Among 8 crystals that contain tungsten, one with a minimum direct gap of 0.9 eV (tolerance 0.1 eV) is sought. Each candidate is calculated in turn with r2SCAN in the unnamed code. All structures had been relaxed with r2SCAN+rVV10 first. Each candidate's mean atomic mass is known beforehand and given below.

```
candidate	mean atomic mass (u)
W3MoS8 (P-6m2)	75.3
W4Te5S3 (Cm)	122.5
WMoSeS3 (Pm)	75.8
W2Te3Se (P3m1)	138.2
W3MoTe8 (P-6m2)	139.0
WMo3Te6Se2 (P3m1)	116.3
W3MoSe8 (P-6m2)	106.6
W3MoO8 (P-6m2)	64.6
```

Earlier results for crystals that contain tungsten show that those with a higher mean atomic mass mostly have a smaller minimum direct gap. This guides the choice.

1. The first candidate is W3MoSe8, with a minimum direct gap of 1.3 eV.
2. The result is too high. W2Te3Se, with the higher mean atomic mass of 138.2 u, follows and gives 0.9 eV.

This crystal is therefore the answer, found after two runs.